# GaAs (zinc blende): adjusting the biaxial strain in the (111) plane to set the band gap

The task is to find the biaxial strain in the (111) plane that gives GaAs (zinc blende) a band gap of 1.35 eV within 0.01 eV. Each run is a G0W0@PBE calculation in VASP. The crystal structures were relaxed with PBEsol beforehand, and these calculations use those geometries. We can run the calculations at -3, -1.5, 0 and +1.5 % and at no other setting.

The first run is at 0 % and gives 1.22 eV. The value is below the target. With a single point the direction is unknown, so I tried -1.5 % next, which gives 1.33 eV. The direction was right, but the step was too small. Going further to -3 % gives 1.35 eV. This is close enough to 1.35 eV, and the search ends after three runs.